Finding the biaxial strain in the plane normal to [001] that gives AlN (wurtzite) a chosen pressure

We look for the biaxial strain in the plane normal to [001] that gives AlN (wurtzite) a pressure of 9.71 GPa, to within 0.80 GPa. Each run is a PBE calculation in the unnamed code. For this search, the available settings are -2.97, -0.22, +0.66 and +2.36 %. Values in between cannot be calculated.

Run one is at +2.36 %. It yields −6.36 GPa.

Here the result is too low. It is known that stretching a crystal lowers the pressure in it. Following this, we try −0.22 %. It yields 0.66 GPa.

Next comes a linear estimate. The last two runs point to about −3.55 %. At −2.97 %, the closest setting, the result is 9.95 GPa.

This is within the tolerance. The search ends.